## Finding the share of Ca replaced by Pb that gives CaTe (rock salt) a chosen transverse speed of sound

The task here is to find the share of Ca replaced by Pb that brings the transverse speed of sound of CaTe (rock salt) to 1.92 km/s, with a tolerance of 0.03 km/s. The answer comes from calculations with PBEsol using VASP. Calculations are available only at the following settings: 0, 25, 50, 75 and 100 %.

The first run, at 25 %, gives 2.10 km/s. This lies above the target. To learn which way the value moves, we add a run at 75 %, and it gives 1.82 km/s. From a straight line through the two most recent results, the target lies at about 57 %. So the next run is at 50 %, the nearest available setting. It gives 1.92 km/s. The result lies within the tolerance, so no further runs are needed.